Which of 8 crystals of three elements has an elastic constant C44 of 47.99 GPa, within 2.00 GPa? The elastic constant C44 is calculated for one candidate at a time with PBE in GPAW.

The table below lists the mean nearest-neighbour distance of the candidates, as obtained in earlier calculations.

| candidate | mean nearest-neighbour distance (Å) |
|---|---|
| ZrCrN2 (P4/mmm) | 2.1985 |
| CdPb2Se3 (P-3m1) | 2.9902 |
| AlInP2 (P-4m2) | 2.4423 |
| Cd4TeSe3 (P-43m) | 2.7090 |
| RbCdCl3 (cubic perovskite) | 2.8528 |
| LiInTe2 (I-42d) | 2.7918 |
| Ga3SbP2 (I-4m2) | 2.4684 |
| RbPbI3 (cubic perovskite) | 3.4570 |

Earlier results for crystals of three elements show that those with a larger mean nearest-neighbour distance mostly have a lower elastic constant C44. This tendency guides the choice among the candidates.

For RbCdCl3, the first candidate, the elastic constant C44 comes out as 10.85 GPa.

Since the result is too low, the next candidate should have a smaller mean nearest-neighbour distance. We choose Ga3SbP2, with 2.4684 Å, and obtain 48.52 GPa.

This value agrees with the target of 47.99 GPa within the tolerance, so this crystal is the one looked for.